# Which of the crystals that contain fluorine has the band gap I was after

To find which of 12 crystals that contain fluorine reaches a band gap of 8.35 eV (within 0.20 eV), I ran LDA in the unnamed code on one candidate after another.

Here is the volume per atom for each candidate, taken from earlier calculations:

| candidate | structure | volume per atom (Å³) |
|---|---|---|
| LiF | CsCl type | 7.5 |
| NaHF2 | R-3m | 11.0 |
| KCdCO3F | P-6m2 | 13.2 |
| Y2CF2 | P-3m1 | 13.9 |
| Zn3Sb4O6F6 | I-43m | 13.7 |
| BaMgAsF | P4/nmm | 21.7 |
| MgF2 | rutile | 10.4 |
| K2TiF6 | P-3m1 | 13.1 |
| NaF | rock salt | 11.4 |
| InF3 | R-3c | 13.6 |
| CaF2 | fluorite | 12.6 |
| KF | rock salt | 17.2 |

Among crystals that contain fluorine, a larger volume per atom has mostly gone with a smaller band gap in earlier results. I relied on that when picking candidates.

First I calculated NaF and got 6.46 eV. The value is too low, so LiF is tried next for its smaller volume per atom of 7.5 Å³. It gives 8.30 eV. This crystal is the one I was searching for.